### Finding the biaxial strain in the (0001) plane that gives Ti2ZnGeO6 (R3) a chosen effective hole mass

We seek the biaxial strain in the (0001) plane at which Ti2ZnGeO6 (R3) has an effective hole mass of 2.729 mₑ, within 0.020 mₑ. The calculations use mBJ in VASP 6.6.1. The crystal structures were relaxed beforehand with r2SCAN. Only the following settings can be computed: -3, -2, -1 and 0 %.

The search begins at 0 %. This gives 2.781 mₑ. An extreme setting was tried first. The value there is too high. Only one direction is left open. Setting −1 % is run next. It yields 2.720 mₑ. This is close enough. The search is complete after two runs. Interpolated between runs, the exact target of 2.729 mₑ lies near −0.85 %.